The effective hole mass of crystals that contain arsenic: a screening for a target value

We seek a crystal with an effective hole mass of 0.09 mₑ, within 0.01 mₑ, among 12 crystals that contain arsenic. Each candidate is calculated in turn with LDA, using GPAW.

The minimum direct gap of every candidate is known from earlier calculations. The following table collects these values.

```
candidate,structure,minimum direct gap (eV)
HfRhAs,half-Heusler,0.50
AlGa2InAs4,Cm,0.49
Al4SbAs2P,P-42m,0.56
Al4AsP3,P-43m,1.13
LiBeAs,P4/nmm,1.30
Al3GaSbAs3,Cm,1.05
Ga3AlAs4,P-43m,0.79
AlGa2AsP2,I-4m2,1.37
Al2GaBAs4,P-42m,0.98
AlAs,zinc blende,1.97
ZrRhAs,half-Heusler,1.47
Al3AsP2,I-4m2,1.73
```

The choice among candidates rests on a trend seen earlier for crystals that contain arsenic. There, a larger effective hole mass mostly accompanies a larger minimum direct gap. The calculation begins with Al4AsP3 and yields 0.31 mₑ. The value exceeds the target, so the search moves to a smaller minimum direct gap. The next candidate, AlGa2InAs4, has 0.49 eV. It yields 0.09 mₑ. It meets the target of 0.09 mₑ within the tolerance. The search ends after two runs.